The search seeks, among 11 crystals that contain molybdenum, one with an electron mean free path at 300 K of 15.5 nm to within 0.5 nm, calculating each candidate in turn with PBEsol in the unnamed plane-wave code.

From earlier calculations, the candidates have the following Fermi velocities.

| candidate | structure | mean Fermi velocity (×10⁵ m/s) |
|---|---|---|
| NbMo2 | P-3m1 | 7.583 |
| NbCo2Mo | Cmmm | 4.148 |
| TaNbMo2 | Cmm2 | 6.151 |
| VMo3 | Fm-3m | 6.333 |
| WMoSiC | P3m1 | 4.468 |
| NbMoN2 | Imm2 | 4.958 |
| TiAlWMo | P4mm | 2.912 |
| W2Mo | CdI2 type | 7.931 |
| TaWMo2 | F-43m | 7.455 |
| TaWMo2 | Heusler | 7.348 |
| TaNbMo | I4mm | 5.282 |

Candidates are selected according to a trend among crystals that contain molybdenum: earlier results show that a higher Fermi velocity mostly goes with a longer electron mean free path at 300 K. Calculation begins with TaNbMo, whose electron mean free path at 300 K is 7.9 nm. To raise the result, NbMo2, with a higher Fermi velocity of 7.583 ×10⁵ m/s, is calculated next: 17.3 nm. From the last two results, a linear estimate gives a Fermi velocity of about 7.142 ×10⁵ m/s. The closest candidate left is TaWMo2 (Heusler) (7.348 ×10⁵ m/s), which gives 17.7 nm. With TaWMo2 (Heusler) the result moved away from the target, so Fermi velocity is an imperfect guide. To lower the result, VMo3, with a lower Fermi velocity of 6.333 ×10⁵ m/s, is calculated next: 15.6 nm. It is thus the crystal sought, found after four runs.